This section looks at the mean nearest-neighbour distance of SiC (R3m). We look for the biaxial strain in the (0001) plane where it equals 1.8737 Å, within 0.0020 Å. All runs use PBEsol in VASP 6.6.1. The runs are limited to -2, -1, 0, +1 and +2 %.

We start at +1 %. The result is 1.8927 Å. The result was too high, so the setting had to change. From physics, stretching a crystal usually moves its atoms apart. This points to 0 %, which gave 1.8864 Å. Fitting a straight line to the last two runs, we expect the target at about −2.0 %. We run at −2 %, as close as we can get. The result is 1.8587 Å. From the last two runs, a straight line puts the target near −0.9 %. We use −1 %, which is nearest. This gives 1.8724 Å. That is close enough to the target of 1.8737 Å. The search stops here.